# Which share of Si replaced by Sn brings Si3Ge3N8 (R-3m) to the target volume per atom?

Using PET-OMAD-S in UPET, we look for the share of Si replaced by Sn at which Si3Ge3N8 (R-3m) has a volume per atom of 9.07 Å³, give or take 0.10 Å³. The workflow supports runs at 0, 33.3, 66.7 and 100 % and at no other settings.

To begin with, we calculate at 33.3 % and get 9.91 Å³.
Too high so far. Since one run gives no direction, we add a run at 100 % and get 11.57 Å³.
The last step went the wrong way, so we go to the other side, to 0 %. That gives 9.12 Å³.
This is close enough to the target of 9.07 Å³, and the search ends after three runs.

The table below lists every run from this section in the order it was carried out.

| share replaced (%) | volume per atom (Å³) |
|---|---|
| 33.3 | 9.91 |
| 100 | 11.57 |
| 0 | 9.12 |